## Finding the share of Se replaced by Te that gives Ta2W2Se5S3 (P3m1) the mean nearest-neighbour distance we want

We now use the unnamed code and rVV10 to find out at what share of Se replaced by Te the mean nearest-neighbour distance of Ta2W2Se5S3 (P3m1) comes to 2.5804 Å, allowing a tolerance of 0.0070 Å. Runs are possible at 0, 20, 60, 80 and 100 %, and at no other settings in between or beyond these.

Starting at 0 %, we obtain 2.5480 Å. Because the first run was already at an extreme setting and came out too low, only settings in the other direction remain. We therefore move to 20 %, which gives 2.5661 Å. The direction was right and the step too small, so we try 60 % next. It gives 2.6025 Å. So no available setting is close enough. The target of 2.5804 Å lies between the results of the neighbouring settings 20 % and 60 %, both outside the tolerance. We report 20 % as the closest, with 2.5661 Å, and note that a straight line between the two results reaches the target at about 36 %.